Screening crystals that contain chlorine for a given Young's modulus

Using SevenNet 0.13.0 with SevenNet-l3i5, we calculate the Young's modulus of 8 crystals that contain chlorine one by one until one comes to 23 GPa, within 2 GPa.

Earlier calculations give the mean nearest-neighbour distance of each candidate:

```
candidate            mean nearest-neighbour distance (Å)
Ni2NCl (P4_2)                                      1.946
KBe2BCl2O3 (R32)                                   1.794
Sc4PClO4 (C2/m)                                    2.157
CdPtCl6 (R-3)                                      2.396
K3TlCl4 (Pm-3m)                                    3.221
CuCl (wurtzite)                                    2.328
Na6Se2ClO8F (Fm-3m)                                1.990
TaBiN2Cl2 (Cmmm)                                   2.242
```

For crystals that contain chlorine, earlier results link a larger mean nearest-neighbour distance to a lower Young's modulus in most cases. Candidates are picked with this in mind.

The first candidate is Sc4PClO4, and its Young's modulus comes out as 85 GPa. Since the value is above the target, we turn to K3TlCl4, with a larger mean nearest-neighbour distance of 3.221 Å. It returns 22 GPa. This is within the tolerance, so this crystal is the one sought.